Using MACE with MACE-MPA-0, the workflow calculates the density of 11 crystals that contain tungsten one by one until it finds a value of 6.403 g/cm³, within 0.500 g/cm³. For all candidates the mean atomic mass is known in advance, as the following table shows.

| candidate | structure | mean atomic mass (u) |
|---|---|---|
| WMoC | Pca2_1 | 97.3 |
| TaW3 | Fm-3m | 183.1 |
| CaWO4 | I4_1/a | 48.0 |
| ZrW2N3 | I4/mmm | 83.5 |
| VWGe4 | F222 | 87.6 |
| TaW | P2_1/m | 182.4 |
| Sc2WN2O2 | P-6m2 | 47.7 |
| CoW7 | Im-3m | 168.2 |
| IrW | CsCl type | 188.0 |
| Co2Ru4WMo | P-6m2 | 100.2 |
| RbSrLaWO6 | F-43m | 59.2 |

In earlier results for crystals that contain tungsten, crystals whose mean atomic mass is higher mostly have a density that is higher, which serves as a guide for the selection.

Starting the search, CaWO4 is calculated first and gives 5.814 g/cm³. The result falls short of the target, so the search moves to RbSrLaWO6, whose mean atomic mass of 59.2 u is higher. It gives 6.073 g/cm³. Since the result lies within the tolerance around the target of 6.403 g/cm³, this crystal is the one sought, and the search is complete.